## Determining the share of Pb replaced by Ge needed for a given mean nearest-neighbour distance of SnPb3Se4 (Pm-3m)

In this example we ask at which share of Pb replaced by Ge the mean nearest-neighbour distance of SnPb3Se4 (Pm-3m) reaches 3.0393 Å, within 0.0100 Å. We answer the question with calculations using r2SCAN in the unnamed code. In the present case, a calculation can be run at 0, 33.3, 66.7 and 100 % only.

To begin with, we try 100 %, and the result is 2.8684 Å.

With the first run at an end of the range and its result too low, the remaining candidates lie on one side. 66.7 % is run next and gives 2.9467 Å.

A straight line through the last two results reaches the target at about 27 %. The nearest available setting is 33.3 %, which gives 3.0133 Å.

Since the last step brought us closer without reaching the target, we continue in the same direction to 0 %. The result is 3.0711 Å.

The search ends without a setting that meets the tolerance. The target of 3.0393 Å lies between the results for 0 % and 33.3 %, which are neighbouring settings, but neither result is close enough. The closer of the two is 33.3 %, with 3.0133 Å. A straight line between the two results reaches the target at about 18 %.

To close this part, the runs are shown once more in a single table, in the order in which they were done.

| share replaced (%) | mean nearest-neighbour distance (Å) |
|---|---|
| 100 | 2.8684 |
| 66.7 | 2.9467 |
| 33.3 | 3.0133 |
| 0 | 3.0711 |